Which biaxial strain in the (001) plane brings the mean nearest-neighbour distance of RbW2O6 (Fm-3m) to 2.087 Å, within 0.003 Å, was established by successive SevenNet-l3i5 calculations with SevenNet. Only the settings -3, -1.5, 0, +1.5 and +3 % can be examined, as the runs are restricted to these values.

At 0 %, the initial run yields 2.070 Å.

Because stretching a crystal usually moves its atoms apart, a result that is too low points to the side of the range where +3 % lies, and the run at that setting gave 2.087 Å. That result falls within the tolerance, which brought the search to an end.